### What biaxial strain in the (001) plane gives WSi2 (I4/mmm) the volume per atom we want?

At which biaxial strain in the (001) plane does the volume per atom of WSi2 (I4/mmm) reach 13.17 Å³, give or take 0.02 Å³? Calculations with LDA in SIESTA can answer that. Runs are possible at -1, -0.5, 0, +0.5 and +1 %, and at no other settings.

At -0.5 %, the first calculation comes out at 13.05 Å³.

Physics gives a clear hint here, since stretching a crystal usually gives it more volume. As the value so far is too low, the next step is 0 %, which yields 13.16 Å³. With this result inside the tolerance, the search is complete after two runs.